Calculations with EAM in LAMMPS were used to establish at which share of Co replaced by Ni the lattice parameter a of Co5Cu (Cm) comes to 9.2889 Å, with a tolerance of 0.0030 Å. Only the settings 0, 20, 60, 80 and 100 % can be used for the runs.

An initial calculation at 60 % resulted in 9.3241 Å. The value exceeds the target, and with a single point the direction of change is unknown. A second calculation at 100 % gave 9.3574 Å.

A linear estimate from the last two results places the target near 18 %. The closest available setting is 20 %, which gave 9.3001 Å. From a straight line through the last two points, the target is expected at approximately 4 %, so the nearest available setting, 0 %, was used next, giving 9.2904 Å. The required value of 9.2889 Å is reproduced within the tolerance. No further settings were tried.

The sequence of runs is reproduced in the table that follows.

| share replaced (%) | a (Å) |
|---|---|
| 60 | 9.3241 |
| 100 | 9.3574 |
| 20 | 9.3001 |
| 0 | 9.2904 |